**How to pick, from crystals that contain silver, a crystal with a chosen formation energy**

Here we search 8 crystals that contain silver for one with a formation energy of -1.027 eV/atom, with a tolerance of 0.060 eV/atom. Each step is a PBEsol+D3 calculation in SIESTA for a single candidate. For every candidate, the mean atomic mass is already known. The table lists it.

```
candidate            mean atomic mass (u)
AlGaAg2O4 (P-3m1)                      47
GaAg2BSe4 (I-4)                        77
GaAg2BTeSe3 (P1)                       83
CsKAgSbCl6 (F-43m)                     61
Na4Ag4Te2SeS (I4mm)                    74
Na3AgC2O6 (P-6m2)                      25
Li2Ag2I2O (I4/mmm)                     71
GaAgO2 (P6_3/mmc)                      52
```

Among crystals that contain silver, earlier results show that the formation energy is mostly higher when the mean atomic mass is higher. This guides our choice of candidate.

Our first calculation is for AlGaAg2O4, with a result of -1.812 eV/atom. The result is below the target. Following the rule of thumb, we move to a higher mean atomic mass and choose Li2Ag2I2O (71 u), which gives -0.991 eV/atom. We are now close enough to the target of -1.027 eV/atom, and this crystal is the one we wanted.